**Finding a crystal with a given work function among films that contain magnesium**

The task is to find which of 9 films that contain magnesium has a work function of 4.237 eV, give or take 0.050 eV. Each candidate is calculated in turn with LDA, using VASP 6.6.1. Earlier calculations already provide the mean nearest-neighbour distance of each candidate, as listed below.

```
candidate,crystal structure,film,mean nearest-neighbour distance (Å)
SrCa2Mg3Sc3Cd3(110),–,"8 Å, Ca at the surface",2.9856
MgTiB4(11-20),P6/mmm,4.5 Å,1.8921
CaMg2Sn3(100),–,"11 Å, Ca at the surface",2.9223
MgAl2InSi2(100),Pmn2_1,7.9 Å,2.6138
MgAg(110),CsCl type,11.4 Å,2.7714
MgCuO2(001),I4_1/amd,9.1 Å,2.0007
Mg2Sn(10-10),P-62m,4.9 Å,2.9671
SrLa2Mg3Sc3Cd3(110),–,"8 Å, La at the surface",3.0322
Li3Mg2Zn5(001),–,"7 Å, Mg at the surface",2.5729
```

Among films that contain magnesium, a larger mean nearest-neighbour distance has mostly gone together with a smaller work function in earlier results, and the search makes use of this.

The calculation for MgAl2InSi2(100), the first candidate, gives 4.327 eV. To bring the value down toward the target, we take CaMg2Sn3(100), with a larger mean nearest-neighbour distance of 2.9223 Å. Its result is 2.949 eV. This is too low, so the next candidate should have a smaller mean nearest-neighbour distance: MgAg(110), with 2.7714 Å. It gives 4.267 eV. The target of 4.237 eV has now been reached closely enough, and this crystal ends the search after three runs.